Which of 13 crystals of space group C2/m has a transverse speed of sound of 3.481 km/s, within 0.100 km/s? The search answers this by calculating one candidate at a time with PET-OMAD-S in UPET 0.3.1. Earlier calculations give the mean nearest-neighbour distance for every candidate. They are listed below.

| candidate | mean nearest-neighbour distance (Å) |
|---|---|
| YScAl2N4 | 2.11 |
| SnPb3Te2Se2 | 3.06 |
| Hf3CN2 | 2.25 |
| Ta5Sb2As2 | 2.68 |
| Hf6C5 | 2.23 |
| W6C5 | 2.14 |
| YSc2AlN4 | 2.19 |
| TiMo3C4 | 2.14 |
| ZrTi2Mo2N5 | 2.07 |
| Na2LiCo3O6 | 1.99 |
| TiTa2VC4 | 2.14 |
| NbSb2 | 2.84 |
| Sc2AlIn3N6 | 2.17 |

For crystals of space group C2/m, earlier results link mean nearest-neighbour distance and transverse speed of sound. A higher value of one mostly comes with a lower value of the other. The choice of candidates follows this.

1. The first candidate is YSc2AlN4. Its transverse speed of sound comes out as 5.162 km/s.
2. The target is lower than this. A larger mean nearest-neighbour distance is needed. NbSb2, with 2.84 Å, yields 2.791 km/s.
3. A linear estimate gives about 2.65 Å for the mean nearest-neighbour distance. Among the remaining crystals, Ta5Sb2As2 at 2.68 Å is nearest. It gives 2.359 km/s.
4. For Ta5Sb2As2, the value went the wrong way. The mean nearest-neighbour distance alone does not decide the outcome. The search continues. Since the value is too low, the next candidate should have a smaller mean nearest-neighbour distance. We take Hf3CN2, with 2.25 Å, which gives 3.492 km/s.

This value is close enough to the target. No further crystal is checked.